To find the biaxial strain in the (0001) plane that brings the in-plane stress of Ti2Ni2N3F3 (R3) to −3.326 GPa (within 0.600 GPa), I ran a series of PBE calculations with VASP 6.6.1. For this one, runs can be done at -2, -1, +1 and +2 % and nowhere in between.

The run at +1 % is the starting point, and it yields 3.090 GPa.

The value so far is too high. Since more stretching needs more tensile stress, the next setting to try is −1 %, and that gives −3.234 GPa.

That meets the target within the tolerance, and the search ends here.